For Ba2CaHf3O9 (Amm2), the share of Hf replaced by Zr is sought at which the lattice parameter a equals 4.1353 Å to within 0.0010 Å. The runs use PBEsol in SIESTA. Calculations can be done at 0, 33.3, 66.7 and 100 % and at no other setting.

Starting at 0 %, the result is 4.1183 Å.

A value that is too low at the outermost setting leaves a single direction open. The search therefore continues with 66.7 % and obtains 4.1348 Å. This is within the tolerance, and the search ends.